A crystal with the chosen formation energy among crystals of space group P4/nmm that contain antimony

This entry searches 12 crystals of space group P4/nmm that contain antimony for one with a formation energy of -0.6250 eV/atom, allowing 0.0700 eV/atom. I calculate candidates in turn with PBE, using GPAW.

For all candidates the mean atomic mass is known in advance:

| candidate | mean atomic mass (u) |
|---|---|
| FeSbAsS | 71.1 |
| LaCuSbO | 85.1 |
| BaCdSbF | 97.6 |
| LaPd2Sb2 | 119.1 |
| MgAgSb | 84.6 |
| BaMnSbF | 83.3 |
| Cu2Sb | 83.0 |
| LaGaPd2Sb | 108.6 |
| BaFeSbF | 83.5 |
| KMgSb | 61.7 |
| MnFeSb | 77.5 |
| SrSbP | 80.1 |

Among crystals of space group P4/nmm that contain antimony, the mean atomic mass and the formation energy have mostly moved in opposite directions in earlier results: where the mean atomic mass is higher, the formation energy is usually lower. The search uses this as a guide.

LaPd2Sb2 is calculated first and gives -0.8762 eV/atom.

Since the value is too low, a lower mean atomic mass is needed. LaGaPd2Sb has 108.6 u and gives -0.9005 eV/atom.

The result for LaGaPd2Sb moved away from the target, against the rule of thumb, so mean atomic mass is not all that matters. The search continues. Since the value is too low, a lower mean atomic mass is needed. BaCdSbF has 97.6 u and gives -1.7975 eV/atom.

Against the tendency, BaCdSbF moved the value away from the target. Mean atomic mass is clearly not all that counts. I continue. Since the value is too low, a lower mean atomic mass is needed. MnFeSb has 77.5 u and gives 0.0672 eV/atom.

A straight line through the last two results puts the target at a mean atomic mass of about 85.0 u. Of those left, LaCuSbO comes nearest (85.1 u). It gives -1.6695 eV/atom.

The last two results, on a straight line, call for a mean atomic mass near 80.5 u. SrSbP comes closest with 80.1 u and gives -0.6948 eV/atom.

This is the crystal that was looked for, so the search ends here.